Target: a density of states near the Fermi level of 0.24 states/eV per atom, within 0.04 states/eV per atom. Candidates: 11 films that contain calcium. Each is calculated in turn with PBE, using the unnamed plane-wave code.

Known mean nearest-neighbour distances of the candidates, from earlier calculations:

```
candidate         crystal structure                     film  mean nearest-neighbour distance (Å)
BaCa5(010)                     C2/m                   12.0 Å                               3.9390
CaMn5S6(100)                   C2/m                   16.6 Å                               2.4965
CaEuSb4(010)                      –   9 Å, Eu at the surface                               3.0215
Ca3Cu2Cl2O4(101)             I4/mmm                   11.4 Å                               2.2159
CaMgSb4(010)                      –   9 Å, Mg at the surface                               2.9670
Ba5CaAl4Si4(010)                  –  10 Å, Ca at the surface                               2.8667
CaAg4Bi2(10-10)                R-3m                    5.6 Å                               2.9402
CaLaCu4Ge4(010)                C2/m                    6.3 Å                               2.5660
CaGa2(11-20)               P6_3/mmc                    9.0 Å                               2.7907
CaSb2(010)                   P2_1/m                   10.7 Å                               3.0305
SrCa5(100)                     C2/m                   13.0 Å                               3.8647
```

Guide: among films that contain calcium, earlier results link a larger mean nearest-neighbour distance with a higher density of states near the Fermi level in most cases.

1. First candidate: CaMgSb4(010), with 0.42 states/eV per atom.
2. The value exceeds the target, so the choice moves to a smaller mean nearest-neighbour distance. CaGa2(11-20) (2.7907 Å) gives 0.68 states/eV per atom.
3. Against the rule of thumb, the result for CaGa2(11-20) lies further from the target. Mean nearest-neighbour distance alone does not decide the outcome, and the search goes on. Since the value is too high, the next candidate has a smaller mean nearest-neighbour distance: CaMn5S6(100), with 2.4965 Å. Result: 0.43 states/eV per atom.
4. By a straight line through the last two points, the target lies near a mean nearest-neighbour distance of 2.2729 Å. Ca3Cu2Cl2O4(101), with 2.2159 Å, comes closest and gives 0.21 states/eV per atom.

This is the crystal sought, and the search stops here after four runs.